**Setting biaxial strain in the (110) plane to reach a chosen density in La2Ti3ZnO10 (I-4m2)**

The aim is to find the biaxial strain in the (110) plane at which La2Ti3ZnO10 (I-4m2) attains a density of 5.45 g/cm³ (tolerance 0.01 g/cm³). Calculations with PET-OMAD-S in UPET are used to answer this. Only the settings -0.8, 0, +0.8 and +1.6 % are accessible to the calculations.

The run at 0 % returns 5.50 g/cm³. At this stage the result is too high. It is known that stretching a crystal usually lowers its density. The search therefore moves to +1.6 %, where the value is 5.40 g/cm³.

The straight line through the previous two results meets the target at about +0.80 %. Taking the nearest available setting, +0.8 %, the value obtained is 5.45 g/cm³. The target is thereby reached within the tolerance, which ends the search after a total of three runs.